### Looking through crystals of space group I4/mcm that contain oxygen for a crystal with a given volume per atom

The task is to find, among 10 crystals of space group I4/mcm that contain oxygen, a crystal with a volume per atom of 10.94 Å³, within 0.20 Å³. Each candidate is calculated in turn with SevenNet-l3i5 in SevenNet.

We already have the mean atomic mass for all candidates, as listed below.

| candidate | mean atomic mass (u) |
|---|---|
| SrNbO3 | 45.70 |
| GePb3O5 | 86.02 |
| YAlO3 | 32.78 |
| LaLuO3 | 72.38 |
| LaAlO3 | 42.78 |
| AlInO3 | 37.96 |
| GaInO3 | 46.51 |
| ScInO3 | 41.55 |
| Ba3TiO5 | 59.98 |
| AlBiO3 | 56.79 |

For crystals of space group I4/mcm that contain oxygen, earlier results suggest a simple guide: a higher mean atomic mass usually comes with a larger volume per atom. We start with GePb3O5, whose volume per atom comes out as 15.94 Å³. We need to come down, so we try a lower mean atomic mass: AlBiO3 at 56.79 u, which gives 10.96 Å³. That lies close enough to 10.94 Å³, so this is the crystal the search was meant to find.